# Locating a prescribed effective electron mass among crystals that contain magnesium

The aim of this search is to find which of 13 crystals that contain magnesium has an effective electron mass of 0.224 mₑ, within 0.010 mₑ. The effective electron mass is calculated for one candidate at a time with PBEsol in VASP.

For each candidate, the minimum direct gap has been determined in earlier calculations. These values are as follows.

| candidate | minimum direct gap (eV) |
|---|---|
| Mg4TeSe3 (P-43m) | 2.0 |
| MgCd5Se3S3 (Pm) | 0.9 |
| MgCdAs2O7 (C2) | 2.5 |
| Mg2HfSnO6 (P4/mmm) | 1.2 |
| SrMgHfPbO6 (Pmm2) | 1.9 |
| Mg3CdO4 (Pm) | 1.7 |
| Mg7ZnO8 (P2/m) | 3.7 |
| Mg4CdS5 (R3m) | 2.2 |
| MgPb3Se2S2 (Cm) | 1.0 |
| La2MgSiO6 (P4/mmm) | 3.1 |
| MgZn7Te8 (Pm) | 1.3 |
| MgSc2SnO6 (Imm2) | 1.5 |
| MgZnPI (P3m1) | 0.8 |

Among crystals that contain magnesium, earlier results indicate that a larger minimum direct gap mostly goes with a larger effective electron mass. The selection of candidates is guided accordingly. The first candidate is MgCd5Se3S3, whose effective electron mass comes out as 0.106 mₑ. Since the value falls short of the target, the next candidate was chosen with a larger minimum direct gap. This is MgSc2SnO6, at 1.5 eV, and the result was 0.401 mₑ. Joining the last two results by a straight line gives a minimum direct gap of about 1.1 eV for the target. Among those left, Mg2HfSnO6 (1.2 eV) is nearest, and its result was 0.249 mₑ. Because the result is too high, a candidate with a smaller minimum direct gap followed, namely MgPb3Se2S2 with 1.0 eV. The calculated value is 0.218 mₑ. The result matches the target of 0.224 mₑ, so this is the crystal that was looked for.